Finding a crystal with a wanted effective hole mass among crystals that contain boron

The question was which of 10 crystals that contain boron has an effective hole mass of 2.23 mₑ, within 0.08 mₑ. The effective hole mass had to be calculated with GLLB-SC in GPAW for one candidate at a time. All structures had first been relaxed with PBEsol, and the calculations were made on those.

The following table gives the minimum direct gap of the candidates, taken from earlier calculations.

```
candidate	minimum direct gap (eV)
GaBP2 (P3m1)	1.4
In3BP4 (P-43m)	1.5
B3BiSbAs (P3m1)	0.6
Al2InBN4 (P-42m)	3.4
BAs (zinc blende)	3.9
GaBSbP (P3m1)	1.3
LiBO2 (P2_1/c)	9.6
MgZrB2O6 (R-3)	7.8
RbBe2BO3F2 (R32)	11.0
Al3BAs4 (Amm2)	0.8
```

To choose the next candidate, I relied on earlier results for crystals that contain boron: those with a larger minimum direct gap mostly show a larger effective hole mass.

I began with Al2InBN4, whose effective hole mass came out as 0.57 mₑ.

To bring the value up, the next crystal needed a larger minimum direct gap. I took LiBO2, with 9.6 eV, and the result was 2.27 mₑ.

That result identifies the crystal I was looking for, and no further candidates were examined.